Progress report: searching crystals of three elements for a chosen minimum optical phonon frequency

Using PET-MAD-S 1.6+D3(BJ) in UPET, we calculate the minimum optical phonon frequency of 11 crystals of three elements one at a time until we find one at 21.2 cm⁻¹, within 5.0 cm⁻¹. Earlier calculations already give the volume per atom for every candidate. These values are collected here.

```
candidate	structure	volume per atom (Å³)
LiTaO3	R3c	10.3
Ga2InAs3	P3m1	24.3
H6Se4C13	P-1	13.9
Ga3In2Sb5	I-4m2	30.8
AgNO2	Imm2	13.0
BiTeCl	P6_3mc	32.8
AlInAs2	P-4m2	25.1
AuC2N3	Cmcm	13.6
Mg5Se2S3	R3m	23.7
WMoO4	Cm	11.6
ZnGeN2	R-3m	9.4
```

A useful guide comes from earlier results for crystals of three elements: where the volume per atom is larger, the minimum optical phonon frequency is mostly lower.

We started with Ga2InAs3, which gives 45.4 cm⁻¹.

That is too high, so the next candidate should have a larger volume per atom. We chose AlInAs2, whose volume per atom is 25.1 Å³, and it gives 74.8 cm⁻¹.

This is a step away from the target. AlInAs2 does not follow the rule of thumb, so the volume per atom cannot be the whole story. Since the value is too high, we picked BiTeCl, which has a larger volume per atom of 32.8 Å³. The result is 20.2 cm⁻¹.

This is within the tolerance, so this crystal is the one sought.